# Finding the right biaxial strain in the (001) plane for a chosen volume per atom in TiWC (Pna2_1)

We look for the biaxial strain in the (001) plane that gives TiWC (Pna2_1) a volume per atom of 12.853 Å³, within 0.020 Å³. Each run is a PBE calculation in VASP. Runs were possible at a fixed set of settings only. These were -0.75, 0, +0.75 and +1.5 %.

A first calculation at +0.75 % gives 12.740 Å³.
It is known that stretching a crystal usually gives it more volume. With the value too low, the search turns to +1.5 %. The result there is 12.861 Å³.
The value is within the tolerance. No further runs are needed.
The runs suggest, by interpolation, that 12.853 Å³ itself is reached at about +1.450 %.